Finding the isotropic strain that gives CdS (wurtzite) the right volume per atom

The aim here is to find the isotropic strain at which the volume per atom of CdS (wurtzite) reaches 22.6 Å³, within 0.1 Å³. Calculations with LDA in the unnamed plane-wave code provide the answer. Because runs can only be performed at -3, -2.4, -1.8, -1.2, -0.6 and 0 %, the question comes down to choosing among these settings.

To begin with, a run at 0 % gives 23.9 Å³. It is known that a stretched lattice has more volume per atom. Since the value found so far is too high, the search shifts accordingly to -1.2 %, where the result is 23.0 Å³. Fitting a straight line to the last two points puts the target near -1.73 %. At -1.8 %, the nearest setting available, the result is 22.6 Å³. That falls inside the tolerance, which brings the search to a close.